**Finding the share of As replaced by Sb that gives Al3Ga5As5N3 (P3m1) a chosen mean nearest-neighbour distance**

Using LDA in VASP, we look for the share of As replaced by Sb that brings the mean nearest-neighbour distance of Al3Ga5As5N3 (P3m1) to 2.22 Å, within 0.01 Å. The answer has to come from a fixed set of settings, because runs are possible only at 0, 20, 60, 80 and 100 %.

The first run, at 100 %, gives 2.25 Å.

Our first choice is the setting at one end of the range, and the result is too high. Only one side is left to search. We continue with 60 %, which gives 2.20 Å.

We fit a straight line to the last two runs and read off about 76 %. The run at 80 %, nearest to that, gives 2.22 Å.

We are now within the tolerance, so no further run is needed. The search takes three runs in total.